The question is which of 12 crystals of space group P3m1 has a Debye temperature of 238.19 K to within 20.00 K. The Debye temperature is obtained candidate by candidate from MACE-MPA-0+D3(BJ) calculations in MACE 0.3.16. For each candidate, the mean atomic mass is known in advance, as the following table shows.

| candidate | mean atomic mass (u) |
|---|---|
| Al5InP6 | 36.30 |
| Al6SbAs5 | 54.86 |
| Zn3Cd2HgS6 | 67.83 |
| GaInP2 | 61.62 |
| Zn3Hg3Te5S | 122.33 |
| Zn2Cd2TeSe2S | 84.15 |
| Ba2SrTi3O9 | 43.32 |
| AlSiCN | 20.27 |
| Al2CS | 24.51 |
| GaInSb2 | 107.02 |
| Al2PN | 24.74 |
| Be3Cd3Se5S | 65.93 |

Earlier results for crystals of space group P3m1 show that those with a higher mean atomic mass mostly have a lower Debye temperature, and we use this to guide the choice of the next candidate.

1. The search starts with Zn2Cd2TeSe2S, for which the result is 199.10 K.
2. That is too low, so the next candidate should have a lower mean atomic mass: Zn3Cd2HgS6, with 67.83 u, which gives 233.01 K.

This is the crystal we were looking for, so the search ends here after two runs.